Goal: a band gap of 0.96 eV for CrGeTe3 (single layer), within 0.01 eV, by tuning the biaxial strain in its plane. Calculations: r2SCAN in GPAW 26.7.0. The structures are not relaxed at this level. I took them from a PBE relaxation done beforehand. The settings open to me are 0, +1, +2 and +4 %, and nothing else.

Starting at 0 %, I get 0.67 eV. My starting point was already at the end of the range, and the result there was too low. That leaves only one direction to go, so the next run was +2 %, which gave 0.89 eV. The last step went the right way but not far enough, so I went further, to +4 %. It gives 0.96 eV. Close enough to 0.96 eV. Search done.